# Selecting from crystals that contain indium a crystal with a required Young's modulus

The target is a Young's modulus of 111.5 GPa, within 10.0 GPa, among 11 crystals that contain indium. Calculations with PBEsol in VASP were done for one candidate at a time. The volume per atom of each candidate is already known from earlier calculations and is listed in the table below.

| candidate | structure | volume per atom (Å³) |
|---|---|---|
| LiIn3P2Te2 | P-4m2 | 28.503 |
| In2Ni6C | Fm-3m | 11.690 |
| Al3InB2N6 | P1 | 9.342 |
| LuInCu2 | Heusler | 16.801 |
| Cr6InSi | Pm-3 | 12.275 |
| Ga3In2Sb5 | I-4m2 | 30.941 |
| Al3InAs4 | P-43m | 24.105 |
| Ga3InP4 | I-42m | 21.299 |
| Y2InN3 | I4/mmm | 13.799 |
| LiInAg2 | Heusler | 17.211 |
| ScInBi2O6 | R-3 | 14.280 |

In earlier results for crystals that contain indium, the volume per atom and the Young's modulus mostly move in opposite directions, with a larger volume per atom going with a lower Young's modulus, and this guided the choice. For the first candidate, ScInBi2O6, the Young's modulus is 141.0 GPa. Since the result is too high, I moved to LiInAg2, whose volume per atom is larger at 17.211 Å³, and this gives 56.5 GPa. Based on a straight line through the last two results, the volume per atom needed is about 15.303 Å³. The closest remaining candidate is LuInCu2 (16.801 Å³), giving 121.2 GPa. This is close enough to 111.5 GPa to meet the tolerance, so this crystal is the one that was wanted.